Target band gap: candidates from crystals that contain lead

This search goes through 10 crystals that contain lead one at a time, calculating the band gap with SCAN in VASP 6.6.1, until one reaches 2.753 eV within 0.100 eV. Before these calculations, all structures were relaxed with PBEsol. Known values of mean atomic mass for all candidates:

| candidate | structure | mean atomic mass (u) |
|---|---|---|
| ZrTiPb2O6 | P4mm | 64.95 |
| SnPbTeSe | R3m | 133.12 |
| Zr3Cu4Pb2 | P-62m | 104.70 |
| CaZrTiPbO6 | Pm | 48.24 |
| SrCaPb2O6 | I-42m | 63.81 |
| SiGePb2 | P-4m2 | 128.78 |
| Pb5Bi | R32 | 207.50 |
| K4PbP2 | R-3m | 60.79 |
| BaSrPb2O6 | Imm2 | 73.53 |
| BaSrZrPbO6 | P4_2/mmc | 61.94 |

Previous results suggest that, for crystals that contain lead, the band gap is mostly smaller where the mean atomic mass is higher. Candidates are picked with this in mind.

The first candidate is CaZrTiPbO6, and its band gap comes out as 3.325 eV. Too high. Moving to a higher mean atomic mass, we try ZrTiPb2O6 (64.95 u), which gives 2.795 eV. This crystal is the one sought, and the search ends.